For Ti3NbO8 (C2/m), we look for the biaxial strain in the (001) plane that gives a mean nearest-neighbour distance of 1.981 Å, accepting a deviation of 0.002 Å. The runs are done with UPET at the PET-OMat-S level. Keep in mind that calculations are possible at -2.4, -1.2, 0, +1.2 and +2.4 % and at no other settings.

The starting point is 0 %, with a result of 1.990 Å.

Known from physics: stretching a crystal usually moves its atoms apart. With the current value too high, the search moves to -1.2 % and obtains 1.981 Å. With this, the target of 1.981 Å is met within the tolerance, and the search stops.